Finding a crystal with a chosen electron affinity among films with (110) faces

Aim: a crystal among 10 films with (110) faces with an electron affinity of 3.446 eV, within 0.070 eV. Method: r2SCAN in VASP 6.6.1, one candidate at a time.

Earlier calculations give the following band gap for the candidates.

| candidate | crystal structure | film | band gap (eV) |
|---|---|---|---|
| InN(110) | zinc blende | 8.9 Å | 0.59 |
| LiGaSe2(110) | I-42d | 8.3 Å | 2.86 |
| CdGeAs2(110) | I-42d | 4.3 Å | 1.14 |
| SiGe(110) | zinc blende | 5.9 Å, H-capped | 1.78 |
| LiMgAs(110) | half-Heusler | 4.4 Å | 2.04 |
| Li2SiO3(110) | Cmc2_1 | 9.2 Å | 5.04 |
| CuI(110) | zinc blende | 10.6 Å | 2.03 |
| MgZnSe2(110) | I-42d | 4.1 Å | 3.31 |
| HgCdTe2(110) | Pmc2_1 | 8.0 Å | 1.33 |
| SrC2(110) | I4/mmm | 11.6 Å | 2.05 |

For films with (110) faces, earlier results show the band gap and the electron affinity mostly moving in opposite directions: a larger band gap, a smaller electron affinity. I choose the candidates with this in mind.

I start with Li2SiO3(110). Its electron affinity comes out as 2.092 eV.

The last value is too low. I continue with LiGaSe2(110), whose band gap of 2.86 eV is smaller, and get 3.449 eV.

This is the crystal sought. The search is complete.